Among 11 crystals of three elements, one with a volume per atom of 10.41 Å³, within 0.30 Å³, is wanted. The calculations are done with PBE+D3 in VASP 6.6.1, candidate by candidate.

The table below lists the mean atomic mass of each candidate, which is already known.

| candidate | structure | mean atomic mass (u) |
|---|---|---|
| CePt3B | P4mm | 147.2 |
| YNi2P2 | I4/mmm | 53.6 |
| LaIrSi3 | I4mm | 83.1 |
| NaCrO2 | R-3m | 26.7 |
| CaMn2P2 | P-3m1 | 42.4 |
| MgAl2C2 | P-3m1 | 20.5 |
| Ti3AlC | Pm-3m | 36.5 |
| RbCdF3 | cubic perovskite | 51.0 |
| BaTiO3 | P4mm | 46.6 |
| BiClO | P4/nmm | 86.8 |
| BPO4 | I-4 | 17.6 |

For crystals of three elements, a higher mean atomic mass has mostly gone together with a larger volume per atom in earlier results, and this helps us decide which candidate to try.

The first candidate is CaMn2P2, with a volume per atom of 16.38 Å³. Since the result is above the target, we look for a lower mean atomic mass. BPO4, at 17.6 u, gives 10.65 Å³. With a result this close to 10.41 Å³, this crystal is the answer, found after two runs.